Which biaxial strain in the (001) plane gives Rh (fcc) the wanted Drude plasma energy

We look for the biaxial strain in the (001) plane that brings the Drude plasma energy of Rh (fcc) to 10.40 eV (tolerance 0.01 eV), calculating with PBEsol in Elk 10.4.9. Runs are restricted to -3, -2, -1 and 0 %, and no other settings can be requested.

The search begins at 0 %, with a result of 10.21 eV.

−2 % is tried next and gives 10.40 eV. It was the only direction left, because the first run used an extreme setting and its value was too low. That is close enough to the target of 10.40 eV, and no further runs are needed.